# Dependence of the mean nearest-neighbour distance of V2Mn (CdI2 type) on thickness of a film with (0001) faces

The aim is the thickness of a film with (0001) faces giving V2Mn (CdI2 type) a mean nearest-neighbour distance of 2.4727 Å, within 0.0050 Å, found by SevenNet-l3i5 calculations in SevenNet 0.13.0. The runs are restricted to 5.2, 7.8, 10.4 and 13 Å.

A first calculation at 5.2 Å yields 2.3406 Å. With the first run at the end of the range already too low, the remaining candidates lie on one side. Of these, 7.8 Å comes next and gives 2.4739 Å. This meets the target within the tolerance and concludes the search.